This entry records a search over biaxial strain in the (0001) plane for Na3LiICl3 (R3m). The target is a band gap of 2.812 eV, within 0.010 eV, and each run is a PBEsol calculation in VASP. The available runs cover -1, 0, +1 and +2 % and nothing in between.

The run at 0 % comes out at 2.739 eV.

Since the result is too low and one point gives no direction, I add a run at +1 %. It gives 2.808 eV. This lies close enough to the target of 2.812 eV, and I stopped after two runs.